The search looked for an effective electron mass of 0.338 mₑ, within 0.020 mₑ, among 11 crystals that contain hafnium. Each candidate was calculated in turn in VASP 6.6.1 at the SCAN level. The calculations used structures previously relaxed with PBEsol.

Values of minimum direct gap from earlier calculations were available for all candidates and are given below.

| candidate | structure | minimum direct gap (eV) |
|---|---|---|
| HfGeO4 | Pmmn | 1.617 |
| Sr2HfPbO6 | Pmm2 | 1.687 |
| CaHf2PbO6 | P4/mmm | 3.374 |
| HfO2 | fluorite | 4.264 |
| Hf5SiN8 | F-43m | 1.520 |
| RbLaHf2S6 | P4/mmm | 1.124 |
| Zr2HfGeO8 | Amm2 | 3.009 |
| Sr2ZrHfO6 | Pmm2 | 4.390 |
| ZrHf2Pb3O9 | Amm2 | 3.197 |
| HfSnPb2O6 | P4mm | 3.005 |
| HfTiSnPbO6 | F-43m | 2.451 |

Earlier results for crystals that contain hafnium showed that those with a larger minimum direct gap mostly had a larger effective electron mass, and this guided the choice of candidates. CaHf2PbO6 was calculated first. Its effective electron mass was 0.699 mₑ. Since the value exceeded the target, the next candidate was Hf5SiN8, with a smaller minimum direct gap of 1.520 eV. Its result was 0.304 mₑ. A straight line through the last two results put the target at a minimum direct gap of about 1.680 eV. Of the remaining candidates, Sr2HfPbO6 came nearest, at 1.687 eV, and it gave 0.263 mₑ. Against expectation, Sr2HfPbO6 moved the result away from the target, showing that the minimum direct gap did not settle the matter. Since the value fell short of the target, the next candidate was HfTiSnPbO6, with a larger minimum direct gap of 2.451 eV. Its result was 0.268 mₑ. The value lay below the target, so HfSnPb2O6, with a larger minimum direct gap (3.005 eV), followed. It gave 0.341 mₑ. The search ended here, since this was the crystal that had been sought.